**A search of crystals that contain aluminium for a given minimum direct gap**

Which of 13 crystals that contain aluminium has a minimum direct gap of 1.9 eV, within 0.1 eV? The minimum direct gap is calculated for one candidate at a time with PBEsol in VASP 6.6.1. As a guide, the mean atomic mass of each candidate, already known, is listed in the following table.

\begin{tabular}{lrr}
\hline
candidate & structure & mean atomic mass (u) \\
\hline
NbAlO4 & C2/c & 30.6 \\
Y2ScAlN4 & R-3m & 38.2 \\
Sc3AlInN5 & Imm2 & 34.7 \\
Rb2Al2Sb2O7 & P-3m1 & 44.6 \\
Li2AlGaO4 & Pc & 21.8 \\
InAlSb2 & Pmc2\_1 & 96.3 \\
AlInAsP & Cm & 61.9 \\
CaHfAl2O6 & R32 & 36.9 \\
Al2Si2O7 & C2/c & 20.2 \\
Al2In2BAs5 & Cm & 66.9 \\
LuAl2GaO6 & Cm & 39.5 \\
AlGa3Sb2P2 & Pmm2 & 67.7 \\
YAl4N5 & C2/m & 26.7 \\
\hline
\end{tabular}

Among crystals that contain aluminium, a higher mean atomic mass has mostly gone together with a smaller minimum direct gap in earlier results. The search uses this as a guide. Candidate 1 is Al2In2BAs5, giving 0.3 eV. The value is too low. We move to a lower mean atomic mass and take Rb2Al2Sb2O7 (44.6 u), which gives 3.6 eV. From the last two points, a straight line suggests a mean atomic mass of about 56.1 u. Among those left, AlInAsP is closest at 61.9 u. Its result is 1.0 eV. The search ends here without a match. From the results so far and the rule that guided the search, the wanted crystal should have a mean atomic mass between 44.6 u and 61.9 u, but none of the untried candidates falls in that range. The closest result was that of AlInAsP, with 1.0 eV.